Ionisation energy search among films with (101) faces

The ionisation energy of 13 films with (101) faces is calculated one by one with r2SCAN (VASP) until one reaches 8.72 eV within 0.10 eV. Earlier calculations give the following band gap for the candidates.

```
candidate      crystal structure    film  band gap (eV)
BaRu2As2(101)             I4/mmm   3.9 Å            0.2
Bi2TeO2(101)              I4/mmm   3.8 Å            1.1
Na4SeS(101)               P4/mmm   7.7 Å            2.8
ZnGa2S4(101)               I-42m   4.7 Å            2.6
RbInTe2(101)              I4/mcm   5.6 Å            2.3
ZrSO(101)                 P4/nmm   9.3 Å            1.7
SiO2(101)               P4_12_12   4.1 Å            6.4
CaWO4(101)                I4_1/a  14.2 Å            4.6
TlSe(101)                 I4/mcm  10.8 Å            0.9
BiVO4(101)                I4_1/a  14.0 Å            2.7
SnO2(101)                 rutile   5.3 Å            1.4
NaReO4(101)               I4_1/a   9.8 Å            4.1
ZnIn2Se4(101)              I-42m  15.3 Å            1.3
```

Guide for the search: in earlier results for films with (101) faces, ionisation energy mostly rises with band gap, a larger band gap going with a higher ionisation energy.

1. First candidate: TlSe(101). Ionisation energy: 5.06 eV.
2. This is too low, so the next candidate has a larger band gap: CaWO4(101), with 4.6 eV. It gives 6.38 eV.
3. To bring the result up, SiO2(101) is calculated next, with a larger band gap of 6.4 eV. It gives 8.67 eV.

That meets the target of 8.72 eV, so this crystal is the one looked for. Stopped after three runs.